At which biaxial strain in the (0001) plane does the minimum direct gap of AlGaF6 (R-3) reach 8.03 eV, within 0.01 eV? Answered by HSE06@PBE calculations in GPAW. Geometries come from an earlier relaxation with PBE. Settings other than 0, +0.75, +1.5 and +2.25 % cannot be run.

Beginning at 0 %: 8.09 eV.

With the first run at an end of the range and its value too high, only one direction is left. Running +0.75 % gives 8.03 eV. This is within tolerance, and the search ends after two runs.